The question was at which biaxial strain in the (001) plane TaAl3 (I4/mmm) would have a volume per atom of 15.86 Å³, to within 0.04 Å³. Calculations with PBEsol in the unnamed plane-wave code were used to answer it. For this question, the available settings were -1, 0, +1 and +2 %, and each run used one of these values.

A first run was made at 0 %. It gave 15.58 Å³. At this point the value was too low. From physics, stretching a crystal usually gives it more volume. Following this, +1 % was run next and gave 15.83 Å³. Since this lay within the tolerance, no further runs were needed, and two runs had been made in total.